For AlBN2 (P3m1) we set out to find the biaxial strain in the (0001) plane at which its volume per atom reaches 7.93 Å³, within 0.03 Å³, by calculation with MACE-MPA-0 in MACE 0.3.16. Only the settings -3.6, -2.4, -1.2 and 0 % were available for runs, and no values between them have been computed.

The first run, at 0 %, gave 8.29 Å³.

Since stretching a crystal usually gives it more volume, and the value found so far was too high, the search shifted to −2.4 %, where the result was 7.95 Å³.

Since this is within the tolerance, the search was complete.